Finding the biaxial strain in the (001) plane that gives Ba3ZrSn2O9 (P4/mmm) its target minimum direct gap

At which biaxial strain in the (001) plane does the minimum direct gap of Ba3ZrSn2O9 (P4/mmm) hit 3.75 eV, within 0.03 eV? We find out by running PBE0@PBE calculations in GPAW. We did not relax the structures in this step. That had already been done with PBE. Keep in mind that the calculations can only be done at -1.2, 0, +1.2 and +2.4 %.

The first run, at 0 %, gives 3.82 eV. Too high so far. One run is not enough to know which way to go, so a second one at −1.2 % follows, giving 3.97 eV. The last step went the wrong way, so the next run is on the other side, at +2.4 %. It gives 3.52 eV. Between 0 % and +2.4 % is where the target must be, so +1.2 % is next. That run gives 3.67 eV. No setting hits the target. The target of 3.75 eV falls between the results for 0 % and +1.2 %, but neither lands within the tolerance. The closest is 0 %, at 3.82 eV. A straight line between the two puts the target at roughly +0.6 %.